This search asks which of 16 crystals that contain aluminium reaches a maximum zone-centre phonon frequency without LO shift of 378 cm⁻¹, within 6 cm⁻¹. We use r2SCAN in GPAW and calculate one candidate at a time. For each candidate, the mean nearest-neighbour distance is known from previous calculations. These values are collected here.

\begin{tabular}{lr}
\hline
candidate & mean nearest-neighbour distance (Å) \\
\hline
GaAlP2 (P-4m2) & 2.371 \\
AlB3Sb4 (Amm2) & 2.332 \\
BaAlPb (P-6m2) & 3.085 \\
Al3Ni (Pmmm) & 2.612 \\
LiAlSi (half-Heusler) & 2.566 \\
InAlSb2 (P-4m2) & 2.722 \\
NaAlCd2Te4 (I-42m) & 2.727 \\
BaAl4 (I4/mmm) & 2.875 \\
NbAl (Cmmm) & 2.822 \\
Al2GaAs3 (P3m1) & 2.459 \\
NbAl3 (I4/mmm) & 2.712 \\
AlInSbP (R3m) & 2.490 \\
Al2Pb (antifluorite) & 2.963 \\
Al3InAs4 (P-43m) & 2.488 \\
AlGa2SbP2 (P3m1) & 2.415 \\
GaAlAs2 (P-3m1) & 2.643 \\
\hline
\end{tabular}

For crystals that contain aluminium, earlier results show that the mean nearest-neighbour distance and the maximum zone-centre phonon frequency without LO shift mostly move in opposite directions, so that a larger mean nearest-neighbour distance goes with a lower maximum zone-centre phonon frequency without LO shift. We used this trend to pick the next candidate.

We begin the search with GaAlP2 and obtain a maximum zone-centre phonon frequency without LO shift of 437 cm⁻¹. Since we are above the target, we look for a larger mean nearest-neighbour distance. For AlInSbP it is 2.490 Å, and the result is 414 cm⁻¹. Drawing a straight line through the last two results, we expect the target near a mean nearest-neighbour distance of 2.676 Å. The closest remaining candidate is GaAlAs2 (2.643 Å), which yields 289 cm⁻¹. If the result changes linearly with the mean nearest-neighbour distance through the last two points, the target lies at about 2.534 Å. We therefore take LiAlSi, whose mean nearest-neighbour distance of 2.566 Å is the closest left, and get 373 cm⁻¹. So this is the crystal that was sought, and the search ends at this point.